What strain along [010] under uniaxial stress puts the volume per atom of Ga7InSe4S4 (Cm) at 23.56 Å³? Within 0.03 Å³ is good enough. We try settings one by one with PBE+D3(BJ) in GPAW. Runs are possible at -2, -1, 0, +1 and +2 %. That's the full list.

Start with 0 %. It comes out at 23.81 Å³. The last value was too high. We know stretching a crystal usually gives it more volume. That tells us the side to search. -2 % is next, and it gives 23.54 Å³. This one is within the tolerance. So we are finished. It took two runs. For exactly 23.56 Å³, interpolation between the runs gives about -1.85 %.